# How to pick, from crystals that contain ruthenium, a crystal with a chosen density of states near the Fermi level

Which of 12 crystals that contain ruthenium has a density of states near the Fermi level of 0.89 states/eV per atom, within 0.03 states/eV per atom? We calculate the density of states near the Fermi level with PBEsol in Quantum ESPRESSO 7.5, one candidate at a time.

Each candidate's mean atomic mass is known in advance and appears in the table.

| candidate | mean atomic mass (u) |
|---|---|
| RuWGe2 (Heusler) | 108 |
| Co8NiRu (P3m1) | 63 |
| CoIr2Ru3 (C2/m) | 124 |
| Sr2RuO4 (I4/mmm) | 49 |
| HfTaNbRu3 (P4mm) | 126 |
| Zr2HfRuN2 (Amm2) | 82 |
| Co5RuW2 (Amm2) | 95 |
| KRu2BiO6 (P4/mmm) | 55 |
| SrRuSe3 (Imma) | 85 |
| AlCoPtRu2 (I4mm) | 97 |
| BaRuO3 (cubic perovskite) | 57 |
| CuRu (Cmmm) | 82 |

A useful pattern from earlier results: among crystals that contain ruthenium, a higher mean atomic mass mostly comes with a higher density of states near the Fermi level. We will use this as a guide. Our first calculation is for BaRuO3, with a result of 0.68 states/eV per atom. Too low. The next candidate should have a higher mean atomic mass, so we take Zr2HfRuN2, at 82 u, and get 0.67 states/eV per atom. This is a reminder that a rule of thumb can fail: Zr2HfRuN2 took us further from the target. The mean atomic mass is not the only factor, so we keep searching. We are below the target, so we go to RuWGe2, whose mean atomic mass of 108 u is higher. This gives 1.11 states/eV per atom. From a linear estimate through the last two points, the target lay near a mean atomic mass of 95 u. The nearest candidate left was Co5RuW2, with 95 u. Its result was 0.87 states/eV per atom. We are now close enough to the target of 0.89 states/eV per atom, and this crystal is the one we wanted.